For LaY3O6 (R3), the question is which biaxial strain in the (0001) plane gives a volume per atom of 15.565 Å³, within 0.008 Å³. Calculations with CHGNet 0.3.0, run in the chgnet package, are used to answer it. The runs were limited to -1.5, -1, -0.5 and 0 %, and any answer has to be chosen from among these settings.

Run one is made at 0 %. It gives 15.614 Å³. Because stretching a crystal usually gives it more volume, a result that is too high tells us which side to search on. The next run uses −0.5 % and gives 15.563 Å³. This is close enough to 15.565 Å³ to stop, after two runs in total.